Solving for pressure: the lattice parameter c of LiGe2BiO6 (P4/mmm)

At which pressure does the lattice parameter c of LiGe2BiO6 (P4/mmm) reach 7.6781 Å, within 0.0080 Å? PBE calculations in the unnamed plane-wave code answer this. Runs are possible at 0, 3, 6, 9 and 12 GPa, and at no other setting.

We begin with 6 GPa. The result is 7.5936 Å. The current result is too low. We use the fact that pressure usually shortens the lattice parameters and choose 3 GPa as the next setting. This run gives 7.6333 Å. Through the last two results, a straight line hits the target near -0.4 GPa. At 0 GPa, the nearest setting we can use, we get 7.6754 Å. That is close enough to the target 7.6781 Å, and the search ends. It takes three runs in total.